Finding the share of Si replaced by Ga that sets the lattice parameter a of Si2GeC (Cm)

We look for the share of Si replaced by Ga at which Si2GeC (Cm) has a lattice parameter a of 12.796 Å. A deviation of up to 0.005 Å is accepted. Each run is an LDA calculation with CP2K 2026.2. Only the settings 0, 5.56, 8.33 and 16.67 % are available for runs.

We start at 8.33 %. The result is 12.702 Å. This is too low. One run does not show which way to go, so we try 16.67 % next. It gives 12.578 Å. A straight line through the last two runs reaches the target at about 2.0 %. The nearest available setting is 0 %, which gives 12.798 Å. This matches 12.796 Å within the tolerance. No further runs are needed.

The runs above are summed up in the next table. Rows follow the order of the runs.

```
share replaced (%)   a (Å)
8.33                12.702
16.67               12.578
0                   12.798
```